**Tuning the minimum direct gap of Mg4CBr4 (I4/mmm) through the pressure**

At which pressure does the minimum direct gap of Mg4CBr4 (I4/mmm) reach 1.809 eV, to within 0.020 eV? Calculations with r2SCAN in VASP 6.6.1 answer the question. The available runs cover 0, 1.5, 3 and 6 GPa and nothing in between.

The search opens at 3 GPa, where the result is 1.650 eV. This falls short of the target, but with only one result the direction is unclear. A second run at 0 GPa gives 1.479 eV.

Treating the change between the last two runs as linear, we expect the target near 5.8 GPa. The run at 6 GPa, the nearest available, gives 1.795 eV. The value meets the target of 1.809 eV within the tolerance. The search is complete after three runs.